## AlGa2N3 (Immm): adjusting strain along [100] under uniaxial stress to reach a chosen volume per atom

We want to find the strain along [100] under uniaxial stress at which the volume per atom of AlGa2N3 (Immm) reaches 9.00 Å³, within 0.01 Å³. To answer this, we run calculations with PBEsol in VASP 6.6.1. Our runs are limited to the settings -3, -2, -1 and 0 %.

The first run, at -2 %, gives 8.94 Å³. So far the result is too low. We know that stretching a crystal usually gives it more volume. This points to 0 %, which yields 9.05 Å³. From a linear estimate based on the last two runs, we expect the target near -0.9 %. We run at -1 %, the closest available setting, and obtain 9.00 Å³. The result falls within the tolerance, so no further run is needed.

To keep track of the steps, the table below sets out every run in the order in which it happens.

```
strain (%)  volume per atom (Å³)
-2                          8.94
0                           9.05
-1                          9.00
```